This search asks which pressure gives Al3Ga3WO12 (R3) a density of 6.32 g/cm³, to within 0.01 g/cm³. Each step is a PBEsol calculation in VASP 6.6.1. We can compute the crystal only at 0, 3, 6 and 9 GPa.

We start at 6 GPa and obtain 6.25 g/cm³.
The current value is too low. It is known that pressure raises the density, so the search shifts to 9 GPa and finds 6.32 g/cm³.
That is within the tolerance, so the search stops here.